The question is at which share of Zr replaced by Ti the lattice parameter b of YZr2Hf (Pmm2) reaches 5.15 Å, within 0.01 Å. Calculations with PET-OMat-S in UPET answer it. The calculations cover only the settings 0, 25, 50, 75 and 100 %.

Starting at 100 %, the value is 4.95 Å. Too low a result at the end of the range leaves only one direction open. The first run gave such a result. The next run therefore uses 50 %. It yields 5.09 Å. A linear estimate from the last two runs puts the target near 29 %. The closest available setting is 25 %, which gives 5.15 Å. That is within the tolerance, so no further run is needed.